The biaxial strain in the (0001) plane at which the mean nearest-neighbour distance of BiSe (P-3m1) reaches 2.9201 Å within 0.0010 Å is sought. It is determined by PBE+D3(BJ) calculations with GPAW 26.7.0. Runs are restricted to -1.6, -0.8, 0, +0.8 and +1.6 %, and no other settings can be used.

A first run is made at 0 %, giving 2.9326 Å.

It is known that stretching a crystal usually moves its atoms apart. With the current value too high, −1.6 % was therefore chosen next, and 2.9205 Å was obtained. With this, 2.9201 Å is matched within the tolerance after two runs, and the search is closed.